I want the shear strain between [100] and [001] at which the mean nearest-neighbour distance of SiGe2Pb (P-4m2) reaches 2.4978 Å, within 0.0007 Å. I calculate it with PBEsol in GPAW. The available settings are 0, +1.5, +3 and +4.5 %, and nothing in between.

First run, at 0 %: 2.5116 Å. Since the first run sat at an extreme setting and gave too high a value, only one direction is left to search. The next run used +1.5 %. It gave 2.5069 Å.

A straight line through the last two runs reaches the target at about +4.4 %. The nearest setting available is +4.5 %, which gives 2.4977 Å. This is close enough to 2.4978 Å. The search ends after three runs.